For Mg4SiGeO8 (P3m1), we need the biaxial strain in the (10-10) plane at which its effective hole mass comes to 3.611 mₑ within 0.010 mₑ. We find it with PBEsol runs in VASP. Runs can only be done at 0, +0.75, +1.5 and +2.25 %.

The first run, at 0 %, gives 3.572 mₑ.
Because the first run already sat at one end of the range and came out too low, the search can only move to one side. With +1.5 %, the result is 3.760 mₑ.
The target lies between the results at 0 % and +1.5 %, so the next run is at +0.75 %. It gives 3.617 mₑ.
The target of 3.611 mₑ is thus met within the tolerance after three runs.

All runs, in the sequence in which they were carried out, are collected here.

| strain (%) | hole mass (mₑ) |
|---|---|
| 0 | 3.572 |
| 1.5 | 3.760 |
| 0.75 | 3.617 |